Wanted is the pressure at which the band gap of ZnSiN2 (R3m) comes to 0.822 eV, give or take 0.010 eV. The answer comes from calculations with PBE+D3(BJ) in Quantum ESPRESSO. Results can be obtained at 0, 3, 6 and 9 GPa only.

The search starts at 9 GPa. The result is 0.959 eV. The first run used a setting at one end of the range. Its value was too high. Only settings on one side remain. The next run uses 3 GPa. It gives 0.820 eV. This lies within the tolerance. The search ends after two runs.